### Choosing the pressure that gives ZrO2 (fluorite) a wanted minimum direct gap

Using LDA in SIESTA 5.4.2, we look for the pressure that brings the minimum direct gap of ZrO2 (fluorite) to 3.79 eV, within 0.01 eV. Now, runs can be done at 0, 3, 6, 9 and 12 GPa, but not at any other setting.

We start at 0 GPa, which gives 3.75 eV.

An extreme setting was tried first, and its value is too low. The search therefore moves to the remaining side, starting with 6 GPa, which yields 3.83 eV.

A straight line through the last two runs reaches the target at about 3.0 GPa. The nearest setting we can use is 3 GPa, and it gives 3.79 eV.

That result is within the tolerance, and the search ends.